Aim of this series: pick out, from 12 crystals that contain aluminium, a crystal with a shear modulus of 47.47 GPa within 3.00 GPa, calculating one candidate at a time with PBEsol in VASP 6.6.1.

The formation energy of each candidate was already known from earlier calculations:

| candidate | structure | formation energy (eV/atom) |
|---|---|---|
| Al3In2As4P | Imm2 | -0.3383 |
| Al3PtRhRu | P4mm | -0.9530 |
| AlCo2Ag | P4/mmm | 0.0399 |
| AlGa4AsP4 | R3m | -0.4140 |
| Al4GaSb5 | I-4 | -0.1116 |
| Al10GaInN12 | C2/m | -1.1120 |
| AlNi2W | Heusler | -0.1670 |
| AlGaNi2 | Heusler | -0.5567 |
| Al3GaSb2As2 | Cmm2 | -0.2226 |
| Al2GaInSb4 | R3m | -0.0898 |
| Al6Sb2AsP3 | P3m1 | -0.3287 |
| Al6SbAs3P2 | Cm | -0.4085 |

Earlier results for crystals that contain aluminium showed that those with a higher formation energy mostly had a lower shear modulus. This guided the choice of candidates.

The first crystal calculated was Al2GaInSb4, with a result of 26.46 GPa. To bring the value up toward the target, a lower formation energy was tried: Al3GaSb2As2, at -0.2226 eV/atom, which gave 33.81 GPa. A linear estimate gave a formation energy of about -0.4694 eV/atom for the target. Among the remaining crystals, AlGa4AsP4 (-0.4140 eV/atom) came nearest. It gave 49.57 GPa. That matched the target of 47.47 GPa within the tolerance, and the search among crystals stopped here.